## Selection from crystals of space group Fm-3m that contain oxygen for a given electronic permittivity

Which of 12 crystals of space group Fm-3m that contain oxygen has an electronic permittivity of 4.06, within 0.04? Electronic permittivity is calculated one candidate at a time with r2SCAN in the unnamed plane-wave code. Each candidate already has a calculated band gap, listed below.

```
candidate	band gap (eV)
Sr2HfGeO6	5.38
Ca2TaAlO6	4.15
Sr2NbInO6	4.17
Sr2ScNbO6	3.27
Sr2HfSiO6	4.91
Ba2ZrSnO6	4.79
Sr2LaNbO6	3.62
Ba2ZnMoO6	2.58
Ba2LuSbO6	4.40
Sr2HfSnO6	4.86
K2TaNbO6	2.24
Ba2LaSbO6	4.94
```

Among crystals of space group Fm-3m that contain oxygen, a larger band gap has mostly gone with a lower electronic permittivity in earlier results. The choice follows this.

The first candidate, Sr2NbInO6, gives 4.24.

To bring the result down, Ba2LuSbO6 was tried, having a larger band gap of 4.40 eV. It gives 4.03.

This crystal meets the target of 4.06 within tolerance. Search ends.